Selecting from crystals of space group I-42m by band gap

This search goes through 11 crystals of space group I-42m, calculating the band gap of each in turn with HSE06 in VASP, until one reaches 2.53 eV within 0.10 eV. Geometries come from an earlier relaxation with r2SCAN. Listed below: the known mean atomic mass of all candidates.

| candidate | mean atomic mass (u) |
|---|---|
| CdAg2GeTe4 | 114 |
| GaTlCu2S4 | 66 |
| Hf2TiSnO8 | 54 |
| CdCu2PbTe4 | 120 |
| ZnIn2SnSb4 | 113 |
| CdCu2SnSe4 | 84 |
| HfZnCu2Se4 | 86 |
| BeCd3S4 | 59 |
| BaSrZr2O6 | 50 |
| ZrZnCu2Se4 | 75 |
| MgCd3S4 | 61 |

Guiding the choice is a trend from earlier results for crystals of space group I-42m: those with a higher mean atomic mass mostly have a smaller band gap. With GaTlCu2S4 as the starting point, the result is 0.62 eV. With the value too low, BaSrZr2O6 is tried next for its lower mean atomic mass of 50 u. Result: 5.05 eV. Linear estimate: a mean atomic mass near 59 u. The closest remaining candidate is BeCd3S4 at 59 u, which yields 2.74 eV. From the last two results, a straight line points to a mean atomic mass near 60 u. Running MgCd3S4, at 61 u, gives 2.69 eV. Between 61 u and 66 u is where the mean atomic mass of the wanted crystal should lie, judging by the results so far and the rule used for the search. No untried candidate lies in that range, so the search ends without a result. The closest value, 2.69 eV, belongs to MgCd3S4.